Calculations with TASK in GPAW 26.7.0 were performed for one candidate at a time, to identify which of 14 crystals of two elements has a density of 6.7 g/cm³ within 0.3 g/cm³.

For all candidates, the mean atomic mass is already known and is given in the following table.

<table>
<tr><th>candidate</th><th>structure</th><th>mean atomic mass (u)</th></tr>
<tr><td>TiO2</td><td>P4_2/mnm</td><td>26.62</td></tr>
<tr><td>CdS</td><td>wurtzite</td><td>72.23</td></tr>
<tr><td>AuSn</td><td>NiAs type</td><td>157.84</td></tr>
<tr><td>GaAs</td><td>wurtzite</td><td>72.32</td></tr>
<tr><td>MgB2</td><td>P6/mmm</td><td>15.31</td></tr>
<tr><td>SiC</td><td>P6_3mc</td><td>20.05</td></tr>
<tr><td>ZnO</td><td>wurtzite</td><td>40.69</td></tr>
<tr><td>SnO2</td><td>rutile</td><td>50.24</td></tr>
<tr><td>WC</td><td>WC type</td><td>97.93</td></tr>
<tr><td>AlN</td><td>wurtzite</td><td>20.49</td></tr>
<tr><td>InAs</td><td>wurtzite</td><td>94.87</td></tr>
<tr><td>SiC</td><td>wurtzite</td><td>20.05</td></tr>
<tr><td>ZnS</td><td>wurtzite</td><td>48.72</td></tr>
<tr><td>GaN</td><td>wurtzite</td><td>41.87</td></tr>
</table>

Within crystals of two elements, earlier results link a higher mean atomic mass to a higher density in most cases. The candidates were chosen on this basis. The first candidate is GaN, with a density of 5.8 g/cm³. Since the value falls short of the target, SnO2 was taken next because of its higher mean atomic mass of 50.24 u. The result is 6.6 g/cm³. The result matches the target of 6.7 g/cm³ within the tolerance, so this is the crystal sought.